Selection of crystals that contain boron by basal-plane phonon-limited hole mobility at 300 K

The task is to identify which of 12 crystals that contain boron has a basal-plane phonon-limited hole mobility at 300 K of 130 cm²/(V s), within 20 cm²/(V s). The basal-plane phonon-limited hole mobility at 300 K is calculated for one candidate at a time with PBEsol in Quantum ESPRESSO 7.5. Mobilities combine HSE06 bands (VASP) with GGA electron–phonon couplings (Quantum ESPRESSO).

The following table summarises the effective hole mass of the candidates, taken from earlier calculations.

```
candidate,structure,hole mass (mₑ)
BPS4,I-4,0.54
AlBN2,R3m,0.85
Al2GaBN4,I-42m,0.60
Al2InBN4,P-42m,0.52
B3AsN2,I-4m2,0.39
AlGa2BN4,P-42m,0.61
BN,wurtzite,0.69
GaBPN,P3m1,0.39
AlB2PN2,I-4m2,0.37
B2SbAs,R3m,0.22
GaB2PN2,I-4m2,0.33
B2PN,I-42d,0.82
```

Previous results for crystals that contain boron suggest that a larger effective hole mass is mostly accompanied by a lower basal-plane phonon-limited hole mobility at 300 K. The next candidate is chosen on this basis.

For GaBPN, the first candidate, the calculated basal-plane phonon-limited hole mobility at 300 K is 271 cm²/(V s). With the result too high, a candidate with a larger effective hole mass is selected, namely Al2InBN4 at 0.52 mₑ. It yields 118 cm²/(V s). The search is therefore complete, with this crystal as the result after two runs.